Finding a suitable maximum zone-centre phonon frequency without LO shift among elemental crystals

One by one, 8 elemental crystals are calculated with PBEsol in GPAW, with the goal of finding a maximum zone-centre phonon frequency without LO shift of 367 cm⁻¹ within 20 cm⁻¹.

For each candidate, the table below lists the volume per atom obtained in earlier calculations.

```
candidate,volume per atom (Å³)
Si (diamond),20.13
S (P3_221),24.23
Ba (P6_3/mmc),58.91
Sb (I4_1/amd),28.01
B (R-3m),7.14
Se (P3_221),23.89
Ru (hcp),13.29
Te (P3_121),31.71
```

Earlier results for elemental crystals show that those with a larger volume per atom mostly have a lower maximum zone-centre phonon frequency without LO shift. This trend guides the choice among the candidates.

For Ba, the first candidate, the calculated maximum zone-centre phonon frequency without LO shift is 77 cm⁻¹.

This is too low, so a crystal with a smaller volume per atom is chosen next: Sb, with a volume per atom of 28.01 Å³. It gives 108 cm⁻¹.

Being below the target, this result leads us to Si, which has a smaller volume per atom of 20.13 Å³. The calculation returns 509 cm⁻¹.

From a linear estimate based on the last two results, the target should lie at a volume per atom near 22.92 Å³. The nearest remaining candidate, Se at 23.89 Å³, gives 201 cm⁻¹.

The search can be summarised briefly. Its guiding rule and the values found so far indicate a volume per atom between 20.13 Å³ and 23.89 Å³ for the wanted crystal. No candidate left to try has a value in that window, and so the search concludes without a result. Across the four runs, the value nearest the mark was 509 cm⁻¹, obtained for Si.